The question is which of 13 films with (110) faces has a surface energy of 3.35 J/m², within 0.10 J/m². Candidates were calculated one after another with LDA using SIESTA.

The candidates are listed below together with their mean nearest-neighbour distance, as determined in earlier calculations.

| candidate | crystal structure | film | mean nearest-neighbour distance (Å) |
|---|---|---|---|
| CdS(110) | zinc blende | 14.4 Å | 2.47 |
| Pd(110) | fcc | 5.5 Å | 2.65 |
| AlCo(110) | CsCl type | 3.9 Å | 2.45 |
| In(110) | bcc | 10.5 Å | 3.14 |
| Li2InPd(110) | F-43m | 6.7 Å | 2.62 |
| TiN(110) | rock salt | 10.4 Å | 2.03 |
| MgCdAg2(110) | Heusler | 7.0 Å | 2.80 |
| CoNiPd2(110) | Pmmm | 4.3 Å | 2.43 |
| NbO(110) | Pm-3m | 6.9 Å | 1.98 |
| CoNi(110) | P4/mmm | 10.3 Å | 2.36 |
| MnFe(110) | CsCl type | 5.9 Å | 2.32 |
| NiPtSiGe(110) | Pmc2_1 | 9.1 Å | 2.32 |
| HfSiO4(110) | I4_1/amd | 7.0 Å | 1.71 |

In the search, use was made of the tendency, seen in earlier results for films with (110) faces, of a larger mean nearest-neighbour distance to go mostly with a lower surface energy.

A value of 2.24 J/m² was obtained for the first candidate, CoNiPd2(110). This result is too low, so a candidate with a smaller mean nearest-neighbour distance was taken next: TiN(110), with a mean nearest-neighbour distance of 2.03 Å. It gave 3.41 J/m². Since the result corresponds to the target of 3.35 J/m², this crystal was taken as the one sought.